A crystal of specified longitudinal speed of sound from crystals that contain palladium

The 14 crystals that contain palladium are searched for a longitudinal speed of sound of 3.71 km/s, within 0.07 km/s, by calculating one candidate at a time with PBE in VASP 6.6.1. Known mean atomic mass of the candidates:

```json
[
  {"candidate": "Al2Pd (antifluorite)", "mean atomic mass (u)": 53.5},
  {"candidate": "LiMgPd2 (Heusler)", "mean atomic mass (u)": 61.0},
  {"candidate": "Cu3Pd (Cu3Au type)", "mean atomic mass (u)": 74.3},
  {"candidate": "Mn6FePd (Pm-3)", "mean atomic mass (u)": 61.5},
  {"candidate": "Ni3Pd (Cu3Au type)", "mean atomic mass (u)": 70.6},
  {"candidate": "AuPd (P4/mmm)", "mean atomic mass (u)": 151.7},
  {"candidate": "Pd3Ge (Cu3Au type)", "mean atomic mass (u)": 98.0},
  {"candidate": "CuPd3 (Cu3Au type)", "mean atomic mass (u)": 95.7},
  {"candidate": "CdPd (WC type)", "mean atomic mass (u)": 109.4},
  {"candidate": "Cd3Pd (Cu3Au type)", "mean atomic mass (u)": 110.9},
  {"candidate": "CoPd3 (Cu3Au type)", "mean atomic mass (u)": 94.5},
  {"candidate": "MgPd3 (Cu3Au type)", "mean atomic mass (u)": 85.9},
  {"candidate": "AlPd (CsCl type)", "mean atomic mass (u)": 66.7},
  {"candidate": "NiPdGe2 (Pmm2)", "mean atomic mass (u)": 77.6}
]
```

In earlier results for crystals that contain palladium, the longitudinal speed of sound is mostly lower where the mean atomic mass is higher. Candidates are chosen accordingly.

The first candidate is Cd3Pd, with a longitudinal speed of sound of 3.43 km/s.

Too low, hence a lower mean atomic mass. Pd3Ge, at 98.0 u, gives 4.64 km/s.

The last two results, joined by a straight line, reach the target at a mean atomic mass of about 107.9 u. Of the remaining crystals, CdPd with 109.4 u is closest. It gives 3.74 km/s.

With the result inside the tolerance of the target, this crystal is the one sought. The search took three runs.